Which of 16 crystals that contain nitrogen has a minimum direct gap of 3.79 eV, within 0.10 eV? The minimum direct gap is calculated with HSE06@PBE in GPAW, one candidate at a time. These calculations start from structures that had already been relaxed with PBE. The table below lists the candidates with their mean atomic mass, which is already known.

| candidate | structure | mean atomic mass (u) |
|---|---|---|
| AlGa5N6 | P31m | 38.3 |
| WN2 | Fd-3m | 70.6 |
| YAlGaN3 | Imm2 | 37.9 |
| InAlN2 | I-42d | 42.5 |
| Mg3In2N4 | C2/c | 39.8 |
| Al3BN4 | P-43m | 18.5 |
| HfSi2N4 | Pm | 41.5 |
| AlGaBN3 | C222_1 | 24.9 |
| YInN2 | R-3m | 57.9 |
| Si5GeN8 | I-4 | 23.2 |
| GaAl3N4 | Pm | 25.8 |
| Li6I3N | I4/m | 43.6 |
| Al2BN3 | Immm | 17.8 |
| Ge5SnN8 | R-3m | 42.4 |
| BaCNClO | P2_1/m | 43.0 |
| LuAlN2 | I4_1/amd | 57.5 |

We can be guided by a trend seen before in crystals that contain nitrogen: those with a higher mean atomic mass mostly have a smaller minimum direct gap.

Our first choice is YInN2, which gives 2.76 eV.

Since the value is too low, we look for a lower mean atomic mass. Li6I3N, at 43.6 u, gives 3.73 eV.

We have found the crystal we were looking for, which ends the search.